This search looks for the biaxial strain in the (0001) plane that gives GaP (wurtzite) an in-plane stress of 1.242 GPa ± 0.300 GPa. The runs are made with PBE in VASP. The available settings are limited to -1.5, -0.75, +0.75 and +1.5 %.

At +1.5 %, the first calculation gives 2.636 GPa.

So far the value is too high. It is known that more stretching needs more tensile stress. This points to -0.75 % as the next setting. The result is -1.447 GPa.

The linear estimate from the last two runs is about +0.73 %. The next run uses the nearest available setting, +0.75 %, and gives 1.354 GPa.

This meets the target of 1.242 GPa. The search took three runs.